**Search over strain along [100] under uniaxial stress for a target density in B3PN2 (Imm2)**

Our aim was to locate the strain along [100] under uniaxial stress at which B3PN2 (Imm2) has a density of 3.352 g/cm³, allowing a deviation of 0.004 g/cm³, and we did this through a series of LDA calculations in Quantum ESPRESSO. Only the settings -1.6, -0.8, 0, +0.8 and +1.6 % were available for runs, and no values between them have been computed.

The search opened with a run at 0 %, which gave 3.375 g/cm³.

The value obtained so far was too high, and since stretching a crystal usually lowers its density, the search moved to +0.8 %, which gave 3.354 g/cm³.

The result matches the target of 3.352 g/cm³ within the tolerance, and with two runs made the search was finished.